This example asks at which biaxial strain in the (001) plane the mean nearest-neighbour distance of MgAg (CsCl type) equals 2.886 Å, to within 0.002 Å. We answer it by calculations in Quantum ESPRESSO with PBE. Calculations are available only at the following settings: -1.5, 0, +1.5 and +3 %.

At +1.5 %, the first calculation gives 2.898 Å. The value so far is too high. Since stretching a crystal usually moves its atoms apart, the next setting should lie on the side this indicates, so we try -1.5 %. It gives 2.876 Å. A linear estimate from the last two runs puts the target at about -0.1 %. The nearest setting we can use is 0 %, and it gives 2.887 Å. The search therefore ends after three runs, since the result is within the tolerance.